# Searching crystals that contain rubidium for a given effective electron mass

Calculations with PBE in Quantum ESPRESSO are run on 9 crystals that contain rubidium in turn. The aim is an effective electron mass of 0.542 mₑ. The tolerance is 0.010 mₑ. The calculations start from structures that had already been relaxed with PBEsol. Each candidate has a band gap from earlier calculations. These values are collected in the following table.

<table>
<tr><th>candidate</th><th>band gap (eV)</th></tr>
<tr><td>RbLiSe2 (P6_3/mmc)</td><td>1.0</td></tr>
<tr><td>RbCl (CsCl type)</td><td>5.1</td></tr>
<tr><td>RbNaI2O8 (R-3m)</td><td>2.4</td></tr>
<tr><td>RbIF2 (R-3m)</td><td>2.5</td></tr>
<tr><td>Rb5Br2Cl3 (Immm)</td><td>4.6</td></tr>
<tr><td>RbKPtCl6 (F-43m)</td><td>1.8</td></tr>
<tr><td>RbNaLi2Se4 (P-6m2)</td><td>0.7</td></tr>
<tr><td>RbLaS2 (R-3m)</td><td>2.6</td></tr>
<tr><td>RbYF4 (R-3m)</td><td>7.2</td></tr>
</table>

Among crystals that contain rubidium, a larger band gap mostly goes with a smaller effective electron mass. The search uses this to choose the next candidate. Candidate one is RbCl. It yields 0.367 mₑ. The value is too low. Rb5Br2Cl3 is calculated next, because its band gap of 4.6 eV is smaller. The result is 0.402 mₑ. The linear estimate through the last two points is a band gap of about 2.6 eV. No remaining candidate matches it exactly. RbLaS2 is nearest, at 2.6 eV, and gives 0.657 mₑ. Search outcome: no match. The wanted crystal should have a band gap between 2.6 eV and 4.6 eV, according to the results and the rule that guided the search. The remaining candidates all lie outside this range. Of the crystals computed, RbLaS2 came closest, with 0.657 mₑ.